The aim is to find the biaxial strain in the (001) plane that brings the density of ZrHfNb2O8 (P-4m2) to 7.47 g/cm³ within 0.03 g/cm³, using PBE calculations performed in VASP. The available runs are restricted to the settings -3, -1.5, 0, +1.5 and +3 %.

At 0 %, the first run yields 7.30 g/cm³. It is known that stretching a crystal usually lowers its density. With the present value too low, the appropriate next setting is -1.5 %, and it gives 7.46 g/cm³. With this result the target of 7.47 g/cm³ is met within the tolerance, and the search ends.